## Finding the biaxial strain in the (100) plane that gives Ti2CN (Pmm2) its target volume per atom

We look for the biaxial strain in the (100) plane that gives Ti2CN (Pmm2) a volume per atom of 10.01 Å³, to within 0.03 Å³, using GFN1-xTB in tblite 0.8.0. The setup allows runs at -1.2, 0, +1.2 and +2.4 % and at no other settings.

We begin with 0 %, which yields 10.21 Å³. We know that stretching a crystal usually gives it more volume. With the value too high, the next setting is -1.2 %, and it returns 10.01 Å³. The result falls within the tolerance, and the search ends.